### Tuning the lattice parameter b of Ti5TlSe8 (C2/m) by varying the pressure

For Ti5TlSe8 (C2/m), find the pressure that gives a lattice parameter b of 3.5758 Å, within 0.0030 Å. Method PBE, program unnamed. Settings other than 0, 1, 2 and 3 GPa cannot be run.

First run at 2 GPa: 3.5357 Å.

So far the value is too low. It is known that pressure usually shortens the lattice parameters, so the next run uses 1 GPa and gives 3.5545 Å.

A straight line through the last two runs reaches the target near -0.1 GPa. The nearest available setting is 0 GPa, which gives 3.5747 Å.

The target of 3.5758 Å is met within tolerance, so the search stops here.